We search for the share of N replaced by C that gives TiN (rock salt) a volume per atom of 9.82 Å³ within 0.03 Å³. The volume per atom is calculated with PBEsol in the unnamed plane-wave code. Only the settings 0, 25, 50, 75 and 100 % are available for calculation.

The first run, at 50 %, gives 9.57 Å³. The value lies too low. To find which way to go, the next run is at 0 %, and it gives 9.29 Å³.

The last two runs, joined by a straight line, point to about 95 %. The closest available setting, 100 %, gives 9.89 Å³. The runs at 50 % and 100 % lie on either side of the target. The next run, at 75 %, gives 9.73 Å³. The results for 75 % and 100 % lie on either side of the target of 9.82 Å³. These two settings are neighbours in the available set. Both results miss the tolerance. The nearer one belongs to 100 % and equals 9.89 Å³. The target would be reached at about 89 % on a straight line between them.